Search over pressure for a target density in HfAl3 (I4/mmm)

Goal: find the pressure at which the density of HfAl3 (I4/mmm) reaches 7.00 g/cm³, within 0.03 g/cm³. We run PET-OMAD-S calculations in UPET 0.3.1. We can run the calculations only at 0, 2.5, 5 and 10 GPa.

We start at 0 GPa and get 6.42 g/cm³. The current value is too low. Because pressure raises the density, the search continues with 2.5 GPa and gets 6.58 g/cm³. Drawing a straight line through the last two points puts the target near 9.1 GPa. At 10 GPa, the nearest option, we obtain 6.98 g/cm³. That lies close enough to 7.00 g/cm³, and the search ends after three runs.